Which of 13 crystals that contain aluminium has a formation energy of -1.572 eV/atom, within 0.100 eV/atom? The formation energy is calculated with MACE-MPA-0 in MACE, one candidate at a time.

Earlier calculations already provide the volume per atom for each candidate. These values are:

| candidate | structure | volume per atom (Å³) |
|---|---|---|
| Sc2AlAs3 | P-6m2 | 20.30 |
| Al2Co | P2/m | 13.01 |
| LuAl2BO6 | R32 | 9.51 |
| Al2O3 | Pnnm | 13.90 |
| Al2GaInP3N | Pm | 19.34 |
| AlIn2N3 | Cm | 14.10 |
| MnAlGe | P4/nmm | 14.70 |
| YSc3Al2N6 | Pmm2 | 11.10 |
| LaAlO3 | P6_3/mmc | 13.81 |
| Al2InBN4 | P3m1 | 10.67 |
| AlGa2Bi3 | I-4m2 | 32.73 |
| Hf3AlN | Cmcm | 16.63 |
| Ti4AlN5 | R-3m | 9.39 |

Earlier results show a trend for crystals that contain aluminium. Those whose volume per atom is larger mostly have a higher formation energy, and this guides the selection. The first candidate is Al2InBN4, with a formation energy of -0.609 eV/atom. To bring the value down, Ti4AlN5 is chosen for its smaller volume per atom of 9.39 Å³. It yields -1.633 eV/atom. With this result the crystal in question is found, after two runs.